## How the biaxial strain in its plane sets the minimum direct gap of MoS2 (single layer)

The aim here is to find the biaxial strain in its plane at which MoS2 (single layer) has a minimum direct gap of 1.64 eV, give or take 0.01 eV, using calculations with PBE in FLEUR. The structures used here come from an earlier relaxation with PBEsol, a different method from the one used for the values. Only certain settings are open to the calculations here, namely 0, +0.5, +1 and +1.5 %.

A first calculation at +1 % comes out at 1.69 eV.

So far the value is too high, and with a single run there is no telling which direction helps. At +1.5 %, the second run gives 1.64 eV. The result is within the tolerance, so the search finishes after two runs.